This search goes through 9 crystals that contain phosphorus to find one with an effective hole mass of 0.17 mₑ within 0.01 mₑ. The calculations use PBE+D3 in SIESTA 5.4.2, one crystal at a time. The geometries were taken from an earlier relaxation with PBEsol.

Earlier calculations provide the band gap for every candidate, as summarised below.

| candidate | structure | band gap (eV) |
|---|---|---|
| Ga3SbAsP | Cm | 0.344 |
| Al7Ga2As6P3 | Cm | 1.440 |
| Al3In2As4P | Imm2 | 0.981 |
| AlGa2As2P | P1 | 1.401 |
| AlGa2AsP2 | P3m1 | 1.565 |
| Al3Ga2As3P2 | Imm2 | 1.446 |
| Ga6SbAs2P3 | Cm | 0.341 |
| Al4GaSb3P2 | R3m | 0.325 |
| Ga3AsP2 | P3m1 | 1.341 |

In earlier results for crystals that contain phosphorus, crystals with a larger band gap were mostly found to have a larger effective hole mass. This is taken into account when selecting the next candidate.

We start with AlGa2As2P, which gives 0.19 mₑ.

To bring the value down, we go to a smaller band gap. The candidate Ga3AsP2, at 1.341 eV, gives 0.18 mₑ.

Since this is within the tolerance of the target, no further crystals need to be examined.